Problem: determine the pressure that gives Mo (bcc) a lattice parameter a of 3.135 Å ± 0.001 Å. Method: MS2, as run in GPAW 26.7.0. The setting can take only the values 0, 1.5, 3 and 4.5 GPa, and each run uses one of these.

The search starts at 0 GPa. The result there is 3.140 Å.

The current value is too high, and pressure usually shortens the lattice parameters. Accordingly, 1.5 GPa is chosen next. It gives 3.134 Å.

This meets the target of 3.135 Å within the tolerance. The search is complete.